I look for a density of states near the Fermi level of 0.73 states/eV per atom, within 0.02 states/eV per atom, among 14 crystals that contain niobium. The calculations are done with r2SCAN in GPAW 26.7.0, one crystal at a time. Earlier calculations give me the volume per atom for each candidate, as follows.

```
candidate   structure  volume per atom (Å³)
Nb3Mo3C4         P4mm                 12.26
Nb2GaC       P6_3/mmc                 14.40
Nb2AsC       P6_3/mmc                 14.34
NbCd             Pmma                 18.99
TiNbCN            R3m                 10.43
HfTiNb2Si4         Pm                 15.61
NbSe            Pm-3m                 21.28
ScNbSi           Fmmm                 17.64
Nb2CN            C2/m                 11.03
TiNb2CoCu6       P4mm                 13.21
Nb3Au2         I4/mmm                 17.77
NbHg             Pmma                 19.09
TaNbCN         P4/mmm                 10.91
TiNb2Cu6Pt       P4mm                 13.71
```

Among crystals that contain niobium, a larger volume per atom has mostly gone with a higher density of states near the Fermi level in earlier results, so I let that steer the search.

The first candidate is NbHg. It gives 0.78 states/eV per atom. That is too high, so I turn to a crystal with a smaller volume per atom: Nb3Au2, at 17.77 Å³. It gives 0.65 states/eV per atom. A linear estimate from the last two runs gives a volume per atom of about 18.58 Å³. The closest candidate still available is NbCd, at 18.99 Å³, and it comes out at 0.73 states/eV per atom. This is close enough to the target of 0.73 states/eV per atom, so I stop here with this crystal after three runs.